The task is to find the pressure at which Zn2CdSnO4 (Imm2) has a lattice parameter a of 5.57 Å, within 0.01 Å. I use PBE+D3(BJ) in VASP 6.6.1 for the calculations. For this exercise, runs are possible at 0, 2.5, 5 and 7.5 GPa only.

Starting at 0 GPa, I obtain 5.66 Å. The current result is too high. I use the fact that pressure usually shortens the lattice parameters to choose the side, and run 2.5 GPa. The result is 5.62 Å.

According to a linear estimate from the last two runs, about 5.6 GPa should hit the target. The nearest available choice is 5 GPa. It yields 5.60 Å. By a straight line through the two most recent points, the target lies at about 8.7 GPa. At 7.5 GPa, the closest setting I can use, I get 5.57 Å. This meets the target of 5.57 Å within the tolerance, and the search stops.

All runs from this section appear in the table below, in the same order as I made them.

| pressure (GPa) | a (Å) |
|---|---|
| 0 | 5.66 |
| 2.5 | 5.62 |
| 5 | 5.60 |
| 7.5 | 5.57 |